# Searching among crystals of space group P-6 for a target volume per atom

The task is to find, among 11 crystals of space group P-6, a crystal with a volume per atom of 10.41 Å³, within 1.00 Å³. Candidates are calculated one after another with SevenNet-l3i5 in SevenNet 0.13.0.

The candidates and their known mean atomic mass are as follows.

```
candidate    mean atomic mass (u)
Ba2CuTe3                   120.17
ZrNbN2                      53.04
Ba2CuSe3                    95.85
AlPd6BBi                    98.37
BaZnBO3F                    40.07
Mn3Ni3SbP2                  58.29
Hf3Co3Si2Ge                 93.45
ZrCrN2                      42.81
Ti3Co3Si2Ge                 49.91
Zr3Co3Si2Ge                 64.36
NbRuN2                      55.50
```

Among crystals of space group P-6, a higher mean atomic mass has mostly been found together with a larger volume per atom in earlier results. The search makes use of this.

The search opens with Mn3Ni3SbP2. Its volume per atom is 12.57 Å³. Too high. We move to a lower mean atomic mass and take ZrNbN2, whose mean atomic mass is 53.04 u. The result is 12.44 Å³. This is too high, so a crystal with a lower mean atomic mass is chosen next: Ti3Co3Si2Ge, with a mean atomic mass of 49.91 u. It gives 13.24 Å³. This departs from the rule of thumb: Ti3Co3Si2Ge lies further from the target. The mean atomic mass is thus not the only factor, and the search proceeds. Since the value lies above the target, ZrCrN2 follows, with its lower mean atomic mass of 42.81 u. It yields 10.96 Å³. This agrees with the target of 10.41 Å³ within the tolerance, which identifies the crystal sought after four runs.